Using PET-OMat-S in UPET, we calculate the elastic constant C13 of 15 crystals that contain zinc one by one until one reaches 42.18 GPa within 3.00 GPa. Earlier calculations give the mean nearest-neighbour distance of each candidate, as the table lists.

```
candidate    structure  mean nearest-neighbour distance (Å)
SrZnGaPt           R3m                                2.739
Mg5Zn3Se7S         R3m                                2.517
Mn2ZnAl         P4/mmm                                2.620
Mg2Zn2HgTe5        R3m                                2.744
MgZnTeSe           R3m                                2.565
Zn5TeS4          I-4m2                                2.404
MnZnPI            P3m1                                2.592
ZnCd4TeS4        I-4m2                                2.554
SrZn2Si2         P-3m1                                2.630
Zn3Ge3B2C2       P-6m2                                2.107
Zn2CdS3         P6_3mc                                2.389
HfZnGa2N4        I-42m                                2.005
Zn5CuO6           P3m1                                1.992
Mn2ZnAg         P4/mmm                                2.708
HfZnCu2S4          I-4                                2.340
```

The choice follows a trend in earlier results for crystals that contain zinc: a larger mean nearest-neighbour distance usually comes with a lower elastic constant C13.

We begin with Zn5TeS4, which gives 49.51 GPa. Too high. The next candidate, ZnCd4TeS4, has a larger mean nearest-neighbour distance (2.554 Å) and yields 44.07 GPa. With this result the search finds its crystal and stops after two runs.